The target is a Young's modulus of 73 GPa, within 9 GPa, among 17 crystals of space group C2 that contain phosphorus. Each candidate is calculated in turn with PET-OMat-S, using UPET 0.3.1. From earlier calculations, the formation energy of every candidate is already known:

```
candidate     formation energy (eV/atom)
Zn2Ge2SbP3                        −0.133
In4SbAsP2                         −0.174
Zn2Ge2AsP3                        −0.204
Al7Sb4P3                          −0.321
Al2Ga3In3P8                       −0.392
Ta4As3P                           −0.612
Zn2Ge2Sb3P                        −0.037
Cd2Sn2AsP3                        −0.112
Ta3NbP4                           −0.938
Ta3Nb3PN5                         −0.929
VCrP8                             −0.324
Zn2Pb2As3P                        −0.027
MnCrP8                            −0.327
Cd2Ge2Bi3P                         0.113
Al2Ga2SbAsP2                      −0.370
Ta4AsP3                           −0.811
Al6Sb2AsP3                        −0.393
```

Within crystals of space group C2 that contain phosphorus, earlier results link a higher formation energy to a lower Young's modulus in most cases, which guides the choice of candidates.

Starting with Al7Sb4P3 gives 89 GPa. Too high a value calls for a higher formation energy. The candidate Zn2Ge2AsP3, with −0.204 eV/atom, is calculated next and gives 113 GPa. Against expectation, the result for Zn2Ge2AsP3 moves away from the target, so formation energy is not the only influence. Since the result exceeds the target, Cd2Sn2AsP3 follows, its formation energy being higher at −0.112 eV/atom. The result is 72 GPa. Here the crystal that was looked for is found, and no further candidates are needed.